We look for the biaxial strain in the (001) plane at which Hf2SiSnO8 (I-4m2) has a band gap of 4.129 eV (to within 0.005 eV), using r2SCAN in VASP. Runs can be performed at -1, 0, +1 and +2 %, but not at any intermediate setting.

A first run at -1 % gives 4.184 eV. The first run used an end setting of the range and gave a value that is too high, so only settings on one side remain. We therefore continue with +1 %, which gives 4.132 eV. That result meets the target of 4.129 eV within the tolerance, and we stop after two runs.